## Screening yttrium vacancies for a target defect formation energy

There are 13 yttrium vacancies. We need one with a defect formation energy of 9.51 eV within 0.50 eV. Each candidate is run separately with r2SCAN in the unnamed plane-wave code. Earlier calculations give the outward shift of the neighbours of each candidate:

| candidate | crystal structure | defect | mean outward shift of neighbours (Å) |
|---|---|---|---|
| Y4TeSe2 | R-3m | Y vacancy (6-fold site), cell of 27 atoms | -0.043 |
| Y2Sc3N5 | R-3m | Y vacancy, cell of 39 atoms | 0.143 |
| YGa5Co | P4/mmm | Y vacancy, cell of 27 atoms | -0.147 |
| YSc4N5 | C2/m | Y vacancy, cell of 49 atoms | 0.122 |
| Y8SbAs3Te4 | R-3m | Y vacancy (next to 3 As and 3 Te), cell of 31 atoms | 0.024 |
| LaY3O6 | P3m1 | Y vacancy (site 2 of 3), cell of 29 atoms | 0.195 |
| YNbBe2Si2 | P-3m1 | Y vacancy, cell of 23 atoms | 0.006 |
| Y2CS | R-3m | Y vacancy, cell of 27 atoms | 0.141 |
| Y3ScCu4 | Im-3m | Y vacancy, cell of 31 atoms | 0.144 |
| YAlO3 | Imma | Y vacancy, cell of 39 atoms | 0.127 |
| Y2ScAlO6 | R3 | Y vacancy (site 2 of 2), cell of 39 atoms | 0.247 |
| YMg | P-6m2 | Y vacancy (next to 3 Mg and 9 Y), cell of 23 atoms | -0.015 |
| YN | P6_3/mmc | Y vacancy, cell of 47 atoms | 0.267 |

Earlier results on yttrium vacancies are used here. In that group, the defect formation energy is mostly higher where the outward shift of the neighbours is larger.

Run 1 is the Y vacancy in LaY3O6. The defect formation energy comes out at 14.10 eV.

Too high, so we look for a smaller outward shift of the neighbours. The Y vacancy in YSc4N5 has 0.122 Å. It gives 9.17 eV.

This is the crystal that was looked for. The search ends after two runs.